We sought which of 14 crystals of four elements has a minimum direct gap of 0.48 eV, within 0.08 eV, calculating the minimum direct gap one candidate at a time with LAK in VASP 6.6.1. All calculations were carried out on structures that had been relaxed beforehand using r2SCAN+rVV10. The previously known mean atomic masses of the candidates are collected in the following table.

| candidate | structure | mean atomic mass (u) |
|---|---|---|
| Sn3Bi6Te11Se | Cm | 147.27 |
| ScPbSbBr2 | P-6m2 | 106.74 |
| GeBiSbTe4 | Cm | 130.54 |
| TaSn2BiO6 | Pmm2 | 72.33 |
| ScPbPBr2 | P-6m2 | 88.59 |
| Al2B4As3N3 | Amm2 | 30.33 |
| TaPb2BiO6 | Pmm2 | 90.03 |
| Al2B4P3N3 | Amm2 | 19.35 |
| Ca2TaBiO6 | Pmm2 | 56.61 |
| CdPbSeS | R3m | 107.66 |
| Ba2TaBiO6 | Pmm2 | 76.06 |
| SnSb2Te2Se2 | R3m | 110.77 |
| Ge2Sn2Se3S | Pm | 81.46 |
| Sn3Sb6Te11Se | Cm | 122.35 |

Earlier results for crystals of four elements show that those with a higher mean atomic mass mostly have a smaller minimum direct gap. This guides the choice among the candidates. The first candidate is ScPbPBr2, with a calculated minimum direct gap of 1.38 eV. The value lies above the target, and the next candidate, GeBiSbTe4, has a higher mean atomic mass of 130.54 u. It yields 0.40 eV. This matches the target of 0.48 eV within the tolerance, so this crystal is the one in question.